The task was to find which of 12 point defects in crystals that contain caesium had a defect formation energy of -0.739 eV, within 0.100 eV. The defect formation energy was calculated with PET-OMat-S+D3(BJ) in UPET for one candidate at a time.

Before the search began, we collected the maximum shift of a host atom of each candidate from earlier calculations, as shown in the table.

```json
[
  {"candidate": "Cs4CdHgTe2", "crystal structure": "R-3m", "defect": "Te vacancy, −2% biaxial strain in the (0001) plane, cell of 31 atoms", "max. shift of a host atom (Å)": 0.350},
  {"candidate": "CsGeIBr2", "crystal structure": "Amm2", "defect": "Br interstitial, cell of 31 atoms", "max. shift of a host atom (Å)": 1.716},
  {"candidate": "Cs3RbI2Br2", "crystal structure": "R-3m", "defect": "Br vacancy, cell of 31 atoms", "max. shift of a host atom (Å)": 0.150},
  {"candidate": "Cs2ScAgCl6", "crystal structure": "Fm-3m", "defect": "Cs vacancy, cell of 29 atoms", "max. shift of a host atom (Å)": 0.110},
  {"candidate": "CsCaH3", "crystal structure": "cubic perovskite", "defect": "Ca vacancy, cell of 39 atoms", "max. shift of a host atom (Å)": 0.078},
  {"candidate": "Cs2PdI6", "crystal structure": "Fm-3m", "defect": "Cs vacancy, cell of 35 atoms", "max. shift of a host atom (Å)": 0.022},
  {"candidate": "Cs3Rb3IBr2Cl3", "crystal structure": "Cmm2", "defect": "Cs vacancy (next to 2 Br, 4 Cl, 4 Cs, 2 I and 2 Rb), cell of 35 atoms", "max. shift of a host atom (Å)": 0.432},
  {"candidate": "CsCdF3", "crystal structure": "cubic perovskite", "defect": "Cd vacancy, cell of 39 atoms", "max. shift of a host atom (Å)": 0.176},
  {"candidate": "CsSrCl3", "crystal structure": "Cmcm", "defect": "Cl vacancy (5-fold site), cell of 29 atoms", "max. shift of a host atom (Å)": 0.147},
  {"candidate": "CsAuCl3", "crystal structure": "I4/mmm", "defect": "Cs vacancy, cell of 29 atoms", "max. shift of a host atom (Å)": 0.139},
  {"candidate": "Cs2NaYF6", "crystal structure": "Fm-3m", "defect": "Cs vacancy, cell of 29 atoms", "max. shift of a host atom (Å)": 0.076},
  {"candidate": "CsGaS2", "crystal structure": "C2/c", "defect": "Ga vacancy, cell of 31 atoms", "max. shift of a host atom (Å)": 0.987}
]
```

We used a trend seen in earlier results for point defects in crystals that contain caesium: a larger maximum shift of a host atom mostly went with a lower defect formation energy.

We started with the Cs vacancy in CsAuCl3, which gave 4.858 eV.

Because the last result was too high, the Br interstitial in CsGeIBr2, with a larger maximum shift of a host atom of 1.716 Å, was calculated next and gave -0.738 eV.

That result matched -0.739 eV within the tolerance, so the search stopped after two runs.